Question: which of 12 crystals of space group P-4m2 has a band gap of 0.834 eV, within 0.090 eV? Band gap was calculated one candidate at a time with PBE in SIESTA. Earlier calculations give the following formation energies for the candidates:

| candidate | formation energy (eV/atom) |
|---|---|
| ScInN2 | −0.9286 |
| GaIn3Pt2 | −0.4254 |
| Na2MnZnP2 | −0.4623 |
| ZrHf2TiO8 | −3.3226 |
| GaAlP2 | −0.5333 |
| Na2MnZnAs2 | −0.4353 |
| Sc2Cu3Ru3C2 | −0.0983 |
| La2FeMoPb2 | 0.1099 |
| Cs2Ba2Br3Cl3 | −2.3975 |
| Nb5VSn2 | −0.1151 |
| HgPbS2 | −0.4471 |
| MnCoNi3Pt3 | −0.1758 |

In crystals of space group P-4m2, the formation energy and band gap have mostly moved in opposite directions in earlier results: a higher formation energy, a smaller band gap. That is used to pick the next candidate. GaIn3Pt2 first: 0.000 eV. The result is too low. ScInN2, whose formation energy is −0.9286 eV/atom and so lower, gives 1.256 eV. From a straight-line estimate the target should lie at a formation energy of about −0.7595 eV/atom. Next is GaAlP2 (−0.5333 eV/atom), giving 1.632 eV. The rule of thumb fails for GaAlP2: its result is further from the target, so formation energy is not all that counts. Since the value is too high, a higher formation energy is needed. Na2MnZnAs2, with −0.4353 eV/atom, gives 0.551 eV. Too low. Moving to a lower formation energy, I ran Na2MnZnP2 (formation energy −0.4623 eV/atom) and got 0.895 eV. This crystal meets the target within the tolerance. Total: five runs.